At which biaxial strain in the (0001) plane does the volume per atom of BaTiO3 (R3m) come to 13.807 Å³, within 0.040 Å³? We answer this with PBE runs in VASP. The only settings we can calculate are -1.6, -0.8, 0, +0.8 and +1.6 %.

First run at 0 %: 13.540 Å³.

The current value is too low. Because stretching a crystal usually gives it more volume, the search continues with +0.8 % and gets 13.732 Å³.

Right direction, too short a step. The next run at +1.6 % gives 13.929 Å³.

Neither +0.8 % nor +1.6 % gives a result within the tolerance of the target value, although 13.807 Å³ lies between them and the two settings are neighbours. +0.8 % is closer, at 13.732 Å³. Drawing a straight line between the two results, the target falls at about +1.10 %.